## Search among crystals that contain germanium for a given effective electron mass

An effective electron mass of 0.256 mₑ, with a tolerance of 0.050 mₑ, is to be found among 11 crystals that contain germanium. Each candidate is calculated separately with PBE+U in VASP 6.6.1. Earlier calculations provide band gap for all candidates, as summarised below.

```
candidate	structure	band gap (eV)
GeSnO4	F-43m	1.7
Mg2SiGeO6	R3	4.3
SiGeO4	F-43m	3.8
GeCO4	F-43m	2.8
GeC2O6	C222	3.7
Ti2GeO6	C222	3.7
TiGeO4	F-43m	4.0
ZrTiGe2O6	Fm-3m	1.6
Zr2GeO6	C222	4.4
GePb2O6	C222	0.6
ZnGeN2	R-3m	0.8
```

Previous results on crystals that contain germanium were used as a guide. For these, a larger band gap has mostly been accompanied by a larger effective electron mass. For GeCO4, taken as the first candidate, 0.526 mₑ is obtained. The value is too high. A candidate with a smaller band gap, GeSnO4 at 1.7 eV, was calculated next and yields 0.271 mₑ. This is therefore the crystal that was being looked for, with the target of 0.256 mₑ met within tolerance.